Which of the 12 crystals of three elements reaches a density of 7.2 g/cm³, within 0.1 g/cm³? The candidates are calculated in turn with PBE+D3(BJ), using the unnamed code.

Each candidate's mean atomic mass is available beforehand and is shown in the table.

```
candidate  structure  mean atomic mass (u)
Bi4TeSe5         R3m                135.84
NbSbTe4        P-6m2                120.84
NbW3Te8           Pm                138.77
TaMo3S8         Pmm2                 60.44
Ga2SeS         P-6m2                 62.62
W4SeS7           R3m                 86.56
PtSnSe4        P-3m1                104.95
Sc4Te3Se3         Pm                 79.95
GaAgO2        P4/mmm                 52.40
Pt2SnSe6         R-3                109.19
Cu2TeSe         Pmm2                 83.42
Zr2Te3Se       P-3m1                107.37
```

For crystals of three elements, earlier results indicate that a higher mean atomic mass mostly goes with a higher density, and the choice of candidates is guided by this.

For Sc4Te3Se3, taken first, the result is 5.8 g/cm³. The result falls short of the target. The next candidate therefore has a higher mean atomic mass: Pt2SnSe6 (109.19 u), which gives 8.4 g/cm³. According to a straight line through the last two points, the target lies at a mean atomic mass of about 95.69 u. The remaining candidate closest to this is W4SeS7 (86.56 u), giving 8.1 g/cm³. The value is above the target, which points to a lower mean atomic mass. Accordingly, Cu2TeSe (mean atomic mass 83.42 u) is calculated and gives 7.2 g/cm³. Since this is within the tolerance, this crystal is the one that was looked for.